The question is which of 10 crystals that contain zirconium has a volume per atom of 10.073 Å³, within 0.300 Å³. The volume per atom is calculated for one candidate at a time with PET-MAD-S 1.6 in UPET 0.3.1. The mean atomic mass is already known for each candidate and is listed in the following table.

```
candidate   structure  mean atomic mass (u)
ZrMoSi3Ge        Amm2                    57
ZrTaZnPt         P4mm                   133
Zr3HfO8          Pmm2                    48
Zr2Al3C4     P6_3/mmc                    35
ZrHfTi6N8        P2/m                    42
ZrTiN2          P-6m2                    42
MgZr2PbS6        Pmm2                    61
ZrHfTa2Si4       Pmmm                    93
ZrTa4C5          C2/m                    88
CsRbZrF6         P3m1                    47
```

The choice of the next candidate is guided by earlier results for crystals that contain zirconium, in which a higher mean atomic mass is mostly accompanied by a larger volume per atom.

1. The search starts with ZrTa4C5, for which the calculation gives 11.466 Å³.
2. The result lies above the target. Moving to a lower mean atomic mass, the next candidate is MgZr2PbS6 (61 u), which gives 28.028 Å³.
3. The result for MgZr2PbS6 moved away from the target, contrary to the rule of thumb, which shows that the mean atomic mass is not the only factor. The search continues. Because the result lies above the target, the choice falls on a crystal with a lower mean atomic mass, namely ZrHfTi6N8 (42 u). The calculated value is 10.132 Å³.

The crystal thus meets the target of 10.073 Å³, and the search concludes.